Adjusting the biaxial strain in the (0001) plane until ZrHf2Nb2N5 (R-3m) has the wanted volume per atom

The question is at which biaxial strain in the (0001) plane the volume per atom of ZrHf2Nb2N5 (R-3m) reaches 11.611 Å³, within 0.020 Å³. I answer it with PBE calculations in VASP. Keep in mind that the setup allows -2, -1, 0, +1 and +2 % and nothing else.

The first result, at 0 %, is 11.402 Å³. So far the value comes out too low. I choose +1 % next because stretching a crystal usually gives it more volume, and it gives 11.514 Å³. Drawing a straight line through the last two results, I expect the target near +1.9 %. I run the nearest available setting, +2 %, and get 11.599 Å³. That is within the tolerance, and the search stops here.

I put all the runs described so far into the following table, in the order I made them.

| strain (%) | volume per atom (Å³) |
|---|---|
| 0 | 11.402 |
| 1 | 11.514 |
| 2 | 11.599 |